For InCoCu (P3m1), the biaxial strain in the (0001) plane is to be found at which the density equals 9.87 g/cm³ to within 0.01 g/cm³. The question is answered by calculations with LDA, using VASP 6.6.1. No settings other than -1, -0.5, 0, +0.5 and +1 % were considered in the calculations.

The search is started at −0.5 %, where 10.01 g/cm³ is obtained. The next run used +0.5 %, which gave 9.88 g/cm³. This setting was chosen on the side indicated by physics, since stretching a crystal usually lowers its density and the preceding value was too high. This value lies within the tolerance, so the search was concluded after two runs.